Objective: a maximum zone-centre phonon frequency without LO shift of 345.13 cm⁻¹ ± 8.00 cm⁻¹ among 10 crystals of three elements. Method: MACE-MPA-0 in MACE, one candidate per run.

The known mean atomic mass of each candidate is listed below.

```
candidate     structure  mean atomic mass (u)
TiZn2Ni         Heusler                  59.3
CoRuSi4          P4/mmm                  45.4
Al2RhRu         Heusler                  64.5
LiTbSi     half-Heusler                  64.7
Ga2SbP              R3m                  73.0
AlAg6Sb            Pmm2                  99.5
ZrCdO3              R3c                  50.3
AlCuRe2            Pmmm                 115.7
ScCrGa2          P4/mmm                  59.1
Cs2SnI6           Fm-3m                 127.3
```

The choice of candidates follows a trend seen earlier for crystals of three elements. Where the mean atomic mass is higher, the maximum zone-centre phonon frequency without LO shift is mostly lower.

TiZn2Ni is calculated first and gives 247.01 cm⁻¹. Below target. The next candidate, CoRuSi4, has a lower mean atomic mass of 45.4 u and returns 343.09 cm⁻¹. The search ends with CoRuSi4, which gives 343.09 cm⁻¹. Two runs were needed.